### Search among crystals that contain oxygen for a chosen exciton binding energy

Among 11 crystals that contain oxygen, one is sought whose exciton binding energy lies within 0.05 eV of 1.79 eV. Candidates are calculated one after the other, using G0W0+BSE in VASP. All calculations start from structures that had been relaxed with HSE06.

Below is the refractive index at 589 nm with excitons for every candidate. These values were calculated earlier.

| candidate | structure | refractive index at 589 nm, with excitons |
|---|---|---|
| TiSiO4 | F-43m | 1.538 |
| BaSrScBiO6 | R3 | 2.155 |
| Zr2TiGeO8 | Cmm2 | 2.200 |
| Ta2O5 | C2/c | 2.405 |
| Ba2ScTaO6 | Fm-3m | 2.255 |
| Na2InH4BrO4 | P4/nmm | 1.671 |
| BaCaScTaO6 | F-43m | 2.214 |
| Ba2ZrSnO6 | Fm-3m | 2.031 |
| Ba2ZrTiO6 | P4mm | 2.246 |
| BaZrAl2O6 | R32 | 2.120 |
| Na3LiC2O6 | P-6m2 | 1.521 |

For crystals that contain oxygen, the exciton binding energy mostly falls as the refractive index at 589 nm with excitons rises. Earlier results show this. The choice of the next candidate follows it. Starting with Na2InH4BrO4 gives 1.20 eV. The value falls short. Moving to a lower refractive index at 589 nm with excitons, the next candidate is Na3LiC2O6 (1.521). It gives 1.76 eV. That is close enough to 1.79 eV. This crystal is the one looked for.